Among 14 crystals that contain gallium, one with a minimum direct gap of 4.3 eV (tolerance 0.1 eV) is sought. The minimum direct gap is calculated candidate by candidate using LDA in the unnamed plane-wave code. Earlier calculations give the following volume per atom for the candidates:

| candidate | volume per atom (Å³) |
|---|---|
| AlGa2P3 (Cc) | 19.8 |
| GaAs (wurtzite) | 22.0 |
| GaAlAs2 (P-4m2) | 22.2 |
| Ga2InP3 (Cc) | 21.2 |
| GaInN2 (P-3m1) | 12.7 |
| ScAlGa2O6 (R3) | 9.6 |
| GaCuO2 (R-3m) | 10.5 |
| GaAlSb2 (Cm) | 28.0 |
| GaInP2 (P3m1) | 22.1 |
| GaAlP2 (Cm) | 19.8 |
| AlGaO3 (R3c) | 8.8 |
| LiGaO2 (P6_3/mmc) | 10.4 |
| Ga5As3P2 (R3m) | 21.0 |
| Lu3GaO6 (R3) | 12.0 |

For crystals that contain gallium, previous results suggest that the minimum direct gap is mostly smaller when the volume per atom is larger, and the candidates are chosen with this in mind.

Starting with GaInP2, the result is 0.6 eV. This is too low, so a crystal with a smaller volume per atom is tried next: AlGaO3, whose volume per atom is 8.8 Å³. It gives 4.3 eV. This is the crystal being sought, so the search ends here.